Solution: choosing one of the crystals that contain antimony by its Young's modulus

Here I look among 9 crystals that contain antimony for one with a Young's modulus of 92.25 GPa within 2.00 GPa, calculating each candidate in turn with PBEsol in VASP.

I start from the formation energies found in earlier calculations, listed here for each candidate.

| candidate | structure | formation energy (eV/atom) |
|---|---|---|
| GeSb2O6 | P-31m | -1.38 |
| Al3SbAsP | Imm2 | -0.33 |
| TaSbO4 | Pc | -2.25 |
| Ga3SbP2 | I-4m2 | -0.25 |
| Mg3SbAs | Cmme | -0.34 |
| AuSb2 | Pa-3 | -0.10 |
| Al2GaInSb4 | R3m | -0.09 |
| LaCuSb2 | P4/nmm | -0.76 |
| Al2In2SbP3 | Pm | -0.22 |

Earlier results for crystals that contain antimony show that those with a higher formation energy mostly have a lower Young's modulus. I use this to choose the next candidate. For Al2In2SbP3, my first candidate, I obtain 80.83 GPa. Since that falls short, I pick LaCuSb2, with the lower formation energy of -0.76 eV/atom. Its result is 90.64 GPa. The result is within the tolerance, so this is the crystal I wanted.